The biaxial strain in the (0001) plane at which AlBAsN (P-6m2) has a mean nearest-neighbour distance of 1.893 Å (tolerance 0.002 Å) is determined from a series of PET-OMat-S+D3(BJ) calculations with UPET 0.3.1. Calculations are available only at -0.5, 0, +0.5 and +1 %.

The first run, at -0.5 %, gives 1.871 Å. The result is too low. The next setting, 0 %, was taken on the side indicated by the fact that stretching a crystal usually moves its atoms apart. It gave 1.881 Å. A straight line through the last two results puts the target near +0.60 %. At +0.5 %, the nearest setting available, the value is 1.890 Å. Right direction, insufficient step. Continuing to +1 % gives 1.899 Å. The target 1.893 Å lies between the results for +0.5 % and +1 %, which are adjacent settings. Neither is within the tolerance. Of the two, +0.5 % is closer (1.890 Å). A straight line between them gives about +0.67 % for the target.